We want the strain along [001] under uniaxial stress at which SnO (Pmn2_1) has a volume per atom of 18.61 Å³, give or take 0.02 Å³. I used PBE+D3(BJ) in the unnamed code to find it. The settings available to me are -2, -1, 0, +1 and +2 %, and nothing in between.

Starting at +1 %, I got 18.82 Å³. Right now the value is too high. Since stretching a crystal usually gives it more volume, I moved to 0 %. The value there is 18.71 Å³. Drawing a straight line through the last two points puts the target near -0.9 %. The nearest setting I can use is -1 %. It gives 18.61 Å³. This is close enough to 18.61 Å³. The search ends after three runs.

For reference, this is the full list of runs in order.

```json
[
  {"strain (%)": 1, "volume per atom (Å³)": 18.82},
  {"strain (%)": 0, "volume per atom (Å³)": 18.71},
  {"strain (%)": -1, "volume per atom (Å³)": 18.61}
]
```